# Screening crystals of space group Pm-3m for a given elastic constant C44

Which of the 11 crystals of space group Pm-3m has an elastic constant C44 within 2.0 GPa of 16.4 GPa? I calculated the candidates in turn with MACE-MPA-0, using MACE 0.3.16.

The table below gives the mean nearest-neighbour distance of the candidates, taken from earlier calculations.

| candidate | mean nearest-neighbour distance (Å) |
|---|---|
| NdB6 | 1.860 |
| Ti3AlSi | 2.472 |
| ScCo3C | 2.053 |
| Na3TlTe3 | 3.174 |
| Ti3InC | 2.289 |
| Y3InN | 2.619 |
| Sc3TlB | 2.527 |
| Ca3CO | 2.483 |
| CeB6 | 1.833 |
| Ba3GeS4 | 3.139 |
| Ba4Se3S | 3.311 |

The choice of the next candidate is guided by earlier results for crystals of space group Pm-3m, in which a larger mean nearest-neighbour distance mostly coincided with a lower elastic constant C44.

The first candidate is Ti3AlSi, with a calculated elastic constant C44 of 20.9 GPa. That is too high, so the next candidate should have a larger mean nearest-neighbour distance: Sc3TlB, at 2.527 Å. It gave 35.5 GPa. This result for Sc3TlB runs against the expected trend, so the mean nearest-neighbour distance cannot be relied on entirely. Since the result is above the target, I chose a crystal with a larger mean nearest-neighbour distance, namely Ba3GeS4 (3.139 Å), which gave 17.4 GPa. The search ends with Ba3GeS4, whose result of 17.4 GPa meets the target.